The question was which of 11 bismuth-doped crystals comes to a change in volume per atom of 7.019 %, within 0.200 %. I calculated the change in volume per atom one candidate at a time with SevenNet-0 in SevenNet. For each candidate, the distance to the site's neighbours is known from earlier calculations. Here they are:

```
candidate,crystal structure,defect,mean distance to neighbours (Å)
GeO2,P4_2/mnm,"Bi-doped, cell of 24 atoms",2.14
In2SnTe,I-42d,"Bi-doped, cell of 32 atoms",2.95
HfTiO4,I-4m2,"Bi-doped, cell of 30 atoms",2.24
CdPb2SeS2,P3m1,"Bi-doped, cell of 24 atoms",2.91
MoSiC2,R3m,"Bi-doped, cell of 28 atoms",2.35
Ge3Sn3TeSe5,P3m1,"Bi-doped, cell of 36 atoms",3.12
ZnCd3Se2S2,P3m1,"Bi-doped, cell of 32 atoms",2.79
TaNbCN,Amm2,"Bi-doped, cell of 24 atoms",2.48
MgCdTe2,P-4m2,"Bi-doped, cell of 32 atoms",2.86
CoSi2,fluorite,"Bi-doped, cell of 24 atoms",2.47
BaAg2SnS4,I222,"Bi-doped, cell of 32 atoms",2.63
```

For bismuth-doped crystals, earlier results show the distance to the site's neighbours and change in volume per atom mostly move in opposite directions: where the distance to the site's neighbours is larger, the change in volume per atom is mostly smaller. That guided the choice.

The first candidate was Bi-doped HfTiO4, with a change in volume per atom of 4.601 %. Being too low, the result pointed to a crystal with a smaller distance to the site's neighbours. That was Bi-doped GeO2, at 2.14 Å, with a result of 7.061 %. That makes this crystal the one being looked for, and the search stops here.